# Search for a target maximum zone-centre phonon frequency without LO shift among crystals that contain zinc

Aim: find which of 11 crystals that contain zinc reaches a maximum zone-centre phonon frequency without LO shift of 592.6 cm⁻¹, give or take 10.0 cm⁻¹. Method LDA, program SIESTA 5.4.2, one crystal at a time. For all candidates the mean atomic mass is known beforehand, as listed here:

```
candidate	structure	mean atomic mass (u)
Mg2ZnCdO4	P4/mmm	36.30
Zn3CdCl8	R-3m	49.35
Mg2ZnAsP	P3m1	43.98
Zn4Hg2Te3Se3	P3m1	106.87
Mg2ZnCdO4	R-3m	36.30
Cu2ZnSnS4	I-4	54.93
ZnCd3Se4	Pm	89.81
ZnGaAu	half-Heusler	110.69
ZnPbS2	Pmmn	84.17
ZnCdHgS3	P3m1	79.09
Zn3CdO4	P3m1	46.57
```

I go by a trend from earlier results for crystals that contain zinc: the ones with a higher mean atomic mass mostly have a lower maximum zone-centre phonon frequency without LO shift.

1. First candidate: Mg2ZnAsP. Its maximum zone-centre phonon frequency without LO shift comes out as 354.7 cm⁻¹.
2. Below target, so I go to Mg2ZnCdO4 (P4/mmm), with a lower mean atomic mass of 36.30 u, and get 587.6 cm⁻¹.

That is the one. I stop here.